**A crystal with a specified formation energy from among crystals of space group P4/mmm**

Calculations with VASP at the r2SCAN level were carried out candidate by candidate to find which of 14 crystals of space group P4/mmm has a formation energy of −2.59 eV/atom within 0.10 eV/atom. The mean nearest-neighbour distance of each candidate is known from earlier calculations and is listed in the following table.

| candidate | mean nearest-neighbour distance (Å) |
|---|---|
| NbZnAu6 | 2.81 |
| SrMg2Pb | 3.31 |
| Zn3PtTeSe3 | 2.70 |
| LuAl2InO6 | 1.98 |
| SiGePb6O2 | 2.69 |
| HfTa2NbMo4 | 2.80 |
| TiTa4Ru5 | 2.71 |
| NaAuCl2 | 2.75 |
| Sr2NbBiO6 | 2.23 |
| Ba4Ti5PbO15 | 2.15 |
| Hf2NbPb3O9 | 2.20 |
| InHgO | 2.44 |
| NaLaSi2O6 | 1.93 |
| Al3Co2Ru | 2.49 |

The choice among the candidates is guided by earlier results for crystals of space group P4/mmm, in which a larger mean nearest-neighbour distance mostly came with a higher formation energy.

1. A first calculation for Ba4Ti5PbO15 gives −3.27 eV/atom.
2. Being too low, this led us to a candidate with a larger mean nearest-neighbour distance, namely InHgO (2.44 Å), for which the calculation gives −0.14 eV/atom.
3. On a linear estimate from the two most recent results, the target corresponds to a mean nearest-neighbour distance near 2.21 Å. The closest remaining candidate is Hf2NbPb3O9, at 2.20 Å. Its result is −2.61 eV/atom.

Hf2NbPb3O9 reaches −2.61 eV/atom and thus meets the target, after a total of three runs.